Which shear strain between [001] and [110] gives BaSrHf2O6 (P4/mmm) the wanted band gap

The question for BaSrHf2O6 (P4/mmm) is which shear strain between [001] and [110] gives a band gap of 3.57 eV within 0.02 eV. Runs with PBE in VASP 6.6.1 settle it. Only the settings 0, +2.25, +4.5 and +6.75 % can be computed, and the search is restricted to them.

At 0 %, the first result is 3.66 eV. Run one was made at the edge of the available settings. Its value was too high, which leaves settings on one side only. Setting +2.25 % comes next and gives 3.56 eV. That meets the target of 3.57 eV within the tolerance. The search ends after two runs. By interpolation, the setting for exactly 3.57 eV lies near +2.03 %.